Matching a wanted minimum optical phonon frequency within a set of crystals that contain nitrogen

We looked for a crystal with a minimum optical phonon frequency of 112.0 cm⁻¹, within 5.0 cm⁻¹, among 10 crystals that contain nitrogen. Each candidate was calculated in turn with PBE in VASP. Values of the volume per atom, known for each candidate from earlier work, are given in the table below.

```
candidate	structure	volume per atom (Å³)
YGaN2	P-4m2	14.95
NbCrN	P4/nmm	11.21
LiMgN	half-Heusler	10.41
ZrTa2N3	P-62m	11.94
AlGaSbN	Pmm2	18.95
YInN2	I4_1/amd	13.98
AlIn2As2N	I-4m2	22.52
Y3GaN4	P3m1	16.62
Zr2HfN3	I4/mmm	11.99
MgSiN2	P3m1	11.09
```

The selection was guided by earlier results for crystals that contain nitrogen, in which the minimum optical phonon frequency was mostly lower where the volume per atom was larger.

1. The first crystal calculated was NbCrN. Its minimum optical phonon frequency came out at 135.8 cm⁻¹.
2. This was too high, so a crystal with a larger volume per atom was taken next: Zr2HfN3, whose volume per atom was 11.99 Å³. It gave 139.9 cm⁻¹.
3. With Zr2HfN3, the search moved away from the target, contrary to the rule of thumb. The volume per atom clearly did not account for everything, and the search continued. As the value was above the target, YInN2 was calculated next, having a larger volume per atom, 13.98 Å³. It gave 112.3 cm⁻¹.

It was thus the crystal that had been looked for, with a result matching the target of 112.0 cm⁻¹.